A target minimum direct gap among crystals of three elements

Which of 12 crystals of three elements has a minimum direct gap of 1.372 eV, within 0.100 eV? To find out, I calculated the minimum direct gap with PBEsol+D3 in GPAW for one candidate after another. All structures come from an earlier relaxation with PBEsol, and I used them as they were.

Here are the candidates with their mean atomic mass, which I had before the search.

| candidate | structure | mean atomic mass (u) |
|---|---|---|
| Al3GaO6 | R3 | 24.67 |
| Cu4SeO | P-43m | 58.19 |
| Si5GeN8 | Pm | 23.22 |
| Al2GaN3 | P3m1 | 27.62 |
| GaInO3 | C2/m | 46.51 |
| Al2SbAs | P-4m2 | 62.66 |
| Mg3Te2Se | P3m1 | 67.85 |
| AlIn5N6 | Cm | 57.09 |
| Mg2ZnO3 | P-3m1 | 27.00 |
| Al4As3P | Amm2 | 45.46 |
| SnSiO4 | P2_12_12 | 35.13 |
| K4CdP2 | R-3m | 47.25 |

Among crystals of three elements, the earlier calculations mostly pair a higher mean atomic mass with a smaller minimum direct gap. I applied this rule only to crystals of three elements when choosing the next candidate. First I calculated AlIn5N6 and got 0.150 eV. The result was below the target, so the next run was Al4As3P, with its lower mean atomic mass of 45.46 u. It gave 1.319 eV. The value is close enough to 1.372 eV, so this crystal is the one I wanted, found after two runs.